The volume per atom of HfNiSi (half-Heusler) as a function of biaxial strain in the (001) plane

At which biaxial strain in the (001) plane does the volume per atom of HfNiSi (half-Heusler) come to 15.3 Å³, within 0.1 Å³? We answer this with PBEsol calculations in VASP. Calculations are available only at -3, -1.5, 0, +1.5 and +3 %.

Starting at 0 %, we obtain 15.6 Å³. The value so far is too high. Since stretching a crystal usually gives it more volume, the next run used -3 %, which gave 15.0 Å³.

Drawing a straight line through the last two results gives about -1.5 % for the target. At -1.5 %, the nearest setting available, the result is 15.3 Å³. The target of 15.3 Å³ is thus met within the tolerance, and the search stops here.